**Adjustment of biaxial strain in the (0001) plane to set the strain normal to the plane of Li2ZrN2 (P-3m1)**

Target: strain normal to the plane of Li2ZrN2 (P-3m1) equal to 0.5 % ± 0.1 %, varying the biaxial strain in the (0001) plane. Method: PBEsol, run in Quantum ESPRESSO. The set of permitted settings is restricted to -1.6, -0.8, +0.8 and +1.6 %.

The search begins at +0.8 %, where the value obtained is −0.5 %. Present result: too low. Relevant relation: a crystal that is stretched in a plane usually gets thinner across it. Next setting: −1.6 %. Result at −1.6 %: 0.9 %.

A straight line through the last two runs reaches the target at about −0.91 %. The nearest available setting is −0.8 %, which gives 0.5 %. The deviation from 0.5 % is within the tolerance. The search is complete after three runs.